Finding a crystal with a wanted minimum direct gap among crystals that contain indium

We search 10 crystals that contain indium for a minimum direct gap of 1.48 eV, within 0.06 eV. Candidates are calculated one by one with HSE06@PBE in GPAW. Before these calculations, each structure was relaxed with PBE.

As a guide, here is the known mean atomic mass of every candidate.

| candidate | mean atomic mass (u) |
|---|---|
| InB3N4 (P-6m2) | 25 |
| YAl2InN4 (Cm) | 39 |
| GaInAsP (Pmc2_1) | 73 |
| AlInP2 (P-4m2) | 51 |
| Al2In3BN6 (Cm) | 41 |
| AlInHgTe2Se2 (C2) | 108 |
| CsZr2InO6 (P4/mmm) | 53 |
| Al2InP3 (Pmm2) | 44 |
| YInN2 (R-3m) | 58 |
| Al3InSb4 (Amm2) | 85 |

Earlier results for crystals that contain indium link the two properties: a higher mean atomic mass usually means a smaller minimum direct gap. We use this to choose.

The first calculation, for YInN2, gives a minimum direct gap of 2.76 eV.

We need to come down, so we choose AlInHgTe2Se2, whose mean atomic mass is higher, at 108 u. This gives 1.43 eV.

That matches the target of 1.48 eV. The search ends here.